This section determines the biaxial strain in the (10-10) plane at which LaYO3 (P3m1) has a mean nearest-neighbour distance of 2.314 Å, to within 0.001 Å, using MACE-MPA-0+D3(BJ) calculations in MACE 0.3.16. Only a fixed set of settings could be run, namely 0, +1.5, +3 and +4.5 %.

The first run, at 0 %, gave 2.330 Å. At the extreme setting used first, the result came out too high. This left settings on one side only, and the following run, at +1.5 %, gave 2.324 Å. According to a linear estimate, the target lies at about +4.0 %. The run at +4.5 %, as close to this as the settings allow, gave 2.305 Å. From a straight line through the previous two runs, I estimated about +3.1 %. The nearest setting available was +3 %, where the value came out as 2.313 Å. Since this value lies within the tolerance, no further runs were needed, and the search took four runs in total.